**Exercise: screening films that contain tellurium by ionisation energy**

We look for a crystal with an ionisation energy of 4.163 eV, give or take 0.050 eV, among 16 films that contain tellurium. The calculations use PBEsol in the unnamed plane-wave code and are done for one candidate at a time.

Earlier calculations give the band gap of each candidate, listed in the table below.

| candidate | crystal structure | film | band gap (eV) |
|---|---|---|---|
| Pb4TeSe2S(110) | P4mm | 6.1 Å | 1.032 |
| Zn2CdTe3(100) | I-4m2 | 4.4 Å | 2.046 |
| Pb2TeSe(001) | C2/m | 14.5 Å | 0.503 |
| Zn3Hg2TeS4(11-20) | – | 8 Å, Te at the surface | 1.511 |
| Zn4BeTe2Se3(100) | Imm2 | 6.1 Å | 1.289 |
| Ge2SnTe2Se(010) | Cm | 6.3 Å | 0.395 |
| MgZnTe2(110) | – | 11 Å, Te at the surface | 2.056 |
| MgZnHgTe3(11-20) | P3m1 | 4.5 Å | 2.056 |
| RhAsTe(001) | P2_13 | 6.2 Å | 0.312 |
| MgTe(10-10) | NiAs type | 7.2 Å | 1.556 |
| Zn5Te4Se(11-20) | R3m | 6.4 Å | 1.525 |
| Zn4CdTeSe4(100) | Imm2 | 8.2 Å | 1.547 |
| Hg2Pb3Te5(11-20) | – | 11 Å, Hg at the surface | 0.220 |
| GeTe(001) | P4/nmm | 13.3 Å | 0.402 |
| ZnBeTe2(110) | I-42d | 10.3 Å | 1.661 |
| Zn2CdHg2Te5(010) | Imm2 | 6.7 Å | 1.043 |

We can be guided by a trend seen before in films that contain tellurium: those with a larger band gap mostly have a higher ionisation energy.

A calculation for Pb4TeSe2S(110) comes first and yields 4.375 eV.

The result is above the target. The next candidate should have a smaller band gap, so we take Pb2TeSe(001) (0.503 eV) and obtain 4.130 eV.

The result fits the target of 4.163 eV, so this is the crystal we wanted. In all, the search took two runs.